The search described below seeks the share of Se replaced by S at which Sb2Se3 (Pnma) has a formation energy of −0.3749 eV/atom, within 0.0040 eV/atom, with every run done with PBE+D3(BJ) in VASP. Runs are available at 0, 33.3, 66.7, 91.7 and 100 % and at no other settings, which means the setting in question can only be one of these.

The initial run is made at 100 % and gives −0.3849 eV/atom. With the first run placed at an extreme setting and its result too low, the remaining choices all lay on one side of it. The search therefore continued with 66.7 %, and the result there was −0.3437 eV/atom. From a straight line through the last two runs, the target should be reached at about 91.9 %. The next run is therefore made at 91.7 %, the nearest setting available, and gives −0.3741 eV/atom. The result is within the tolerance of the target, which concludes the search.